Volume per atom of AlGaCo2Ag2O6 (Pmm2) as a function of biaxial strain in the (001) plane

The search described here concerns the biaxial strain in the (001) plane at which the volume per atom of AlGaCo2Ag2O6 (Pmm2) attains 11.925 Å³, allowing a deviation of 0.030 Å³. It relies on calculations with PBE, run in the unnamed plane-wave code. Calculations can be performed only at the following settings: -1.2, 0, +1.2 and +2.4 %.

The search begins at 0 %, where the result is 11.690 Å³. It is known that stretching a crystal usually gives it more volume. As the value at this stage is too low, the search proceeds to +1.2 %, which gives 11.834 Å³.

A straight line fitted to the last two values meets the target at approximately +2.0 %. The run at +2.4 %, the setting closest to this estimate, returns 11.987 Å³. The target of 11.925 Å³ is bracketed by the results for +1.2 % and +2.4 %, which are neighbours among the available settings, and neither is within the tolerance. The setting +2.4 % comes nearest, with 11.987 Å³, and a straight-line interpolation suggests that the target corresponds to about +1.9 %.

For reference, the runs are tabulated below in the order of their execution.

```
strain (%)  volume per atom (Å³)
0                         11.690
1.2                       11.834
2.4                       11.987
```